Screening films with (101) faces that contain arsenic by work function

Target: a work function of 4.115 eV, tolerance 0.020 eV, among 14 films with (101) faces that contain arsenic. The calculations use PBEsol in VASP 6.6.1 and treat one candidate at a time.

From earlier calculations, the candidates have the following mean nearest-neighbour distances:

| candidate | crystal structure | film | mean nearest-neighbour distance (Å) |
|---|---|---|---|
| BaCu2AsP(101) | – | 8 Å, P at the surface | 2.4829 |
| CaCo2AsP(101) | – | 7 Å, P at the surface | 2.3184 |
| BaRu2BiAs(101) | – | 8 Å, Bi at the surface | 2.6165 |
| BaCr2As2(101) | I4/mmm | 11.5 Å | 2.5745 |
| SrFe2As2(101) | I4/mmm | 11.1 Å | 2.4427 |
| BaRu2As2(101) | I4/mmm | 7.8 Å | 2.5880 |
| CaCo2SbAs(101) | – | 7 Å, Sb at the surface | 2.4196 |
| CaCo2SiAs(101) | – | 7 Å, Si at the surface | 2.3174 |
| SrCo2As2(101) | I4/mmm | 11.1 Å | 2.4213 |
| CaCo2As2(101) | I4/mmm | 7.4 Å | 2.3723 |
| BaRu2SbAs(101) | – | 8 Å, Sb at the surface | 2.6100 |
| BaCu2As2(101) | I4/mmm | 7.9 Å | 2.5435 |
| BaRh2As2(101) | I4/mmm | 11.5 Å | 2.5682 |
| LaNi2As2(101) | I4/mmm | 11.4 Å | 2.4476 |

For films with (101) faces that contain arsenic, earlier results link a larger mean nearest-neighbour distance to a smaller work function in most cases. The search uses this to pick candidates.

1. The first candidate is SrFe2As2(101), with a work function of 4.328 eV.
2. The value is too high. Next comes BaCr2As2(101), with a larger mean nearest-neighbour distance of 2.5745 Å, and it gives 4.079 eV.
3. By a straight line through the last two results, the target lies near a mean nearest-neighbour distance of 2.5554 Å. Closest among those left is BaCu2As2(101) with 2.5435 Å, and it gives 4.361 eV.
4. The linear estimate from the last two results is a mean nearest-neighbour distance of about 2.5705 Å. The nearest remaining candidate is BaRh2As2(101), at 2.5682 Å, which gives 4.116 eV.

That is within the tolerance, so this crystal is the one sought. The search stops here.